**A chosen change in volume per atom sought among point defects in crystals that contain tellurium**

It was to be found which of 12 point defects in crystals that contain tellurium reaches a change in volume per atom of −2.35 %, within 0.20 %. For this, the candidates were calculated one at a time with LDA, using CP2K 2026.2.

The distance to the site's neighbours of each candidate is known from earlier calculations and is listed below.

```
candidate    crystal structure                                                                defect  mean distance to neighbours (Å)
Ti2TeSe3                  P3m1                                             I-doped, cell of 24 atoms                           2.7804
Sb2Te3                    R-3m                                             I-doped, cell of 35 atoms                           3.2131
Ge2BiSb3Te8                 P1                                            Sn-doped, cell of 28 atoms                           3.0771
Sb2TeSeS                   R3m  Br-doped, −1.5% biaxial strain in the (0001) plane, cell of 35 atoms                           3.0524
InSbTe2S                   R3m                                            Br-doped, cell of 35 atoms                           3.0629
Zn3Hg3Te5S                P3m1                                                              11.1% Cu                           2.5486
HgTe               zinc blende                                                              12.5% As                           2.5532
BiSb3Te4Se2                R3m                                                              16.7% Sn                           3.0314
Zn3CdTe2Se2               Cmm2                                            Ga-doped, cell of 32 atoms                           2.6109
GeSb2Te4                  R-3m                                            Bi-doped, cell of 28 atoms                           3.1212
Cd3HgTe3S                 P3m1                                                               8.33% P                           2.4740
Sn4Te3Se                  C2/m                                                              12.5% Al                           2.8775
```

Earlier results for point defects in crystals that contain tellurium show that those with a larger distance to the site's neighbours mostly have a larger change in volume per atom, and this was used to guide the choice of candidates. The first calculation was done for Bi-doped GeSb2Te4 and gave a change in volume per atom of 0.74 %. The result exceeded the target, and I-doped Ti2TeSe3, whose distance to the site's neighbours was 2.7804 Å, was chosen for its smaller distance to the site's neighbours. It gave 2.39 %. The result for I-doped Ti2TeSe3 moved away from the target, against the rule of thumb, so the distance to the site's neighbours is not all that counts. The search was continued. To bring the result down, Zn3Hg3Te5S with 11.1% Cu was taken next, as its distance to the site's neighbours of 2.5486 Å is smaller. It gave −1.06 %. Too high a result was obtained, and the next candidate, Cd3HgTe3S with 8.33% P, was picked for its smaller distance to the site's neighbours of 2.4740 Å. Its result is −2.26 %. The tolerance is met, so this is the crystal that was being looked for.